**The density of crystals that contain tantalum and a search for a chosen value**

In this part I wanted to find out which of 10 crystals that contain tantalum has a density of 6.401 g/cm³, within 0.300 g/cm³. I calculated the density for one candidate at a time with PBE in GPAW. Since the mean atomic mass was already available for all candidates, I collected it in this table.

| candidate | structure | mean atomic mass (u) |
|---|---|---|
| TaNb3N4 | Pm-3m | 64.5 |
| TiTaC | R3m | 80.3 |
| ZrTaN2 | P3m1 | 75.0 |
| Ta4AlInC2 | P-6m2 | 111.2 |
| HfTa2C3 | I4/mmm | 96.1 |
| TaMoB4 | P-6m2 | 53.4 |
| BaSrScTaO6 | F-43m | 54.7 |
| Ta3SbO10 | Pmm2 | 58.9 |
| TaAgIr2 | Heusler | 168.3 |
| Ta2NbVO10 | Amm2 | 47.6 |

Since earlier results for crystals that contain tantalum show that a higher mean atomic mass mostly means a higher density, I used the mean atomic mass to decide where to look next. For TiTaC, the first candidate, I got a density of 9.768 g/cm³. Because the result was too high, I looked for a lower mean atomic mass and chose Ta2NbVO10 at 47.6 u. I got 4.718 g/cm³. The straight line through the two most recent results meets the target at a mean atomic mass of about 58.5 u. The nearest candidate still left was Ta3SbO10 (58.9 u), which gave 7.655 g/cm³. From a linear estimate based on the last two results, the target should lie near a mean atomic mass of 54.1 u. The closest remaining candidate was BaSrScTaO6, at 54.7 u, which gave 6.504 g/cm³. This crystal matches the target of 6.401 g/cm³ within the tolerance, which ended my search.